We look for the biaxial strain in the (100) plane that brings the volume per atom of Al2GaBN4 (I-42m) to 9.436 Å³, to within 0.010 Å³, calculating with PBEsol in VASP 6.6.1. Only the settings -0.8, 0, +0.8 and +1.6 % were available for the calculations.

The search begins at 0 %, with a result of 9.354 Å³. The value so far is too low. Since stretching a crystal usually gives it more volume, the next setting should lie on the side that corrects this, so we try +0.8 %, which gives 9.431 Å³. The result is within the tolerance, so the search is complete after two runs in total.